Selecting among crystals of space group Pnma by volume per atom

Among 12 crystals of space group Pnma, one is sought whose volume per atom is 11.37 Å³, within 0.80 Å³. Each candidate is calculated in turn, using r2SCAN+D3(BJ) in the unnamed plane-wave code. For each candidate, the known mean atomic mass is listed below.

```
candidate,mean atomic mass (u)
CS2,25
H4SeCN2,15
BiSBr,107
BiTeBr,139
Se2C,57
TeH4CN2,21
BiSeBr,123
HgO,108
In2Se3,93
Sb2Se3,96
H4CSN2,10
H4CN2O,8
```

Earlier work on crystals of space group Pnma gives a rule. A higher mean atomic mass mostly means a larger volume per atom. The search follows this rule.

1. The first candidate is BiTeBr. Its volume per atom comes out as 33.70 Å³.
2. The result is too high. The next candidate is TeH4CN2, with a lower mean atomic mass of 21 u. It gives 13.59 Å³.
3. By a linear estimate, the target needs a mean atomic mass of about 8 u. Among the remaining crystals, H4CN2O is closest (8 u). It gives 7.90 Å³.
4. A linear estimate from the last two results places the target near a mean atomic mass of 16 u. The closest remaining candidate is H4SeCN2 (15 u). It gives 11.66 Å³.

This crystal fits. Four runs were made in all.